Among 13 crystals of space group R3m, the one with an elastic constant C33 of 47 GPa, within 10 GPa, is sought. The elastic constant C33 is calculated with PET-OMAD-S in UPET for one candidate at a time. The following table lists the mean nearest-neighbour distance of every candidate, as known from earlier calculations.

```
candidate   mean nearest-neighbour distance (Å)
Al7SbAs6                                   2.47
Ge4SnTe2S3                                 2.72
ZrNbC                                      2.21
CdGeN2                                     1.92
TaNb2WP4                                   2.45
Ga5AsP2N2                                  2.13
ScGaAsP                                    2.43
Be2Pb2AsP3                                 2.33
ZnSnAsP                                    2.45
Mg2SeS                                     2.48
Zn7CdTe8                                   2.64
Rb2IBrO6                                   2.03
InAlN2                                     1.95
```

Candidates are selected using a trend found in earlier results for crystals of space group R3m: those with a larger mean nearest-neighbour distance mostly have a lower elastic constant C33.

As the first candidate, CdGeN2 is calculated, and its elastic constant C33 comes out as 307 GPa. This result is above the target, so a crystal with a larger mean nearest-neighbour distance is taken next: Zn7CdTe8, whose mean nearest-neighbour distance is 2.64 Å. It gives 88 GPa. The last result exceeds the target. A candidate with a larger mean nearest-neighbour distance is therefore calculated: Ge4SnTe2S3 (2.72 Å), which yields 45 GPa. The search ends here, since this crystal reaches the target of 47 GPa within the tolerance after three runs.